# Longitudinal speed of sound screening of crystals of space group I-4 against a target value

Among 12 crystals of space group I-4, one is sought whose longitudinal speed of sound equals 4.5 km/s to within 0.1 km/s. Calculations with SevenNet-0 in SevenNet 0.13.0 are made for a single candidate at a time. The table below lists the known mean atomic mass of each candidate.

```
candidate   mean atomic mass (u)
ZnCdSi2Bi4                133.73
Ga2CuAgSe4                 78.34
MgGa2Se4                   68.52
Cd2SiGeP4                  56.18
InCu2BTe4                  95.39
HfZn4SiO8                  42.58
AlGaCdSe4                  75.00
Si9Ge                      32.54
ZnAgSbO4                   51.29
BeMoO4                     28.16
ZnAgPO4                    38.32
YV2InO8                    36.13
```

For crystals of space group I-4, previous results indicate that the longitudinal speed of sound is mostly lower where the mean atomic mass is higher, and the search makes use of this. ZnAgPO4 is taken first, and its longitudinal speed of sound is 4.1 km/s. Since the result is below the target, Si9Ge is chosen next for its lower mean atomic mass of 32.54 u. Its result is 7.6 km/s. The result lies above the target. The next choice, YV2InO8, has a higher mean atomic mass of 36.13 u and gives 6.1 km/s. No crystal meeting the requirement was identified. The results gathered so far, together with the selection rule, indicate a mean atomic mass in the range 36.13 u to 38.32 u. There is no untried candidate in that range. Of the crystals examined, ZnAgPO4 came nearest, at 4.1 km/s.